I looked for the pressure at which SrTiO3 (cubic perovskite) has a mean nearest-neighbour distance of 2.073 Å, within 0.003 Å. The runs used LDA in Quantum ESPRESSO 7.5. Keep in mind that the settings are limited to 0, 5, 10 and 20 GPa.

The starting point was 0 GPa, which gave 2.088 Å. The value so far is too high. We know that pressure usually brings the atoms closer together. So I tried 10 GPa next. It gives 2.057 Å. From the last two runs, a linear estimate gives roughly 4.8 GPa. So I ran 5 GPa, the nearest setting. That gave 2.072 Å. This lies within the tolerance of the target. The search took three runs.